**A target density among crystals that contain germanium**

One at a time, 14 crystals that contain germanium are calculated with optB88-vdW in SIESTA until one gives a density of 5.32 g/cm³ within 0.30 g/cm³.

The mean atomic mass of each candidate is already known and listed below.

| candidate | structure | mean atomic mass (u) |
|---|---|---|
| Sc2TiGeO6 | R3 | 31 |
| GeSnPb2Cl8 | P2/m | 74 |
| PtGe | Pnma | 134 |
| HfWSiGe | P2_1/m | 116 |
| Co2GeP | P-6m2 | 55 |
| PdPtGe2 | Pmn2_1 | 112 |
| Ge2BiSb3Te8 | C222 | 124 |
| ZnGeO3 | R-3 | 37 |
| TaSi4Ge2C3 | R3m | 47 |
| NaMgGe | P4/nmm | 40 |
| Ti2TaSi4Ge2 | P2 | 59 |
| MgGeO3 | C2/m | 29 |
| SiGe2Sn | P-4m2 | 73 |
| Mg2SiGeN4 | I-4 | 26 |

Within crystals that contain germanium, previous results link a higher mean atomic mass mostly to a higher density. The next candidate is chosen with this in mind. First in line is Ti2TaSi4Ge2, with a density of 6.46 g/cm³. Since the value is too high, TaSi4Ge2C3 is tried next, having a lower mean atomic mass of 47 u. It yields 5.34 g/cm³. With this, the crystal sought is found after two runs.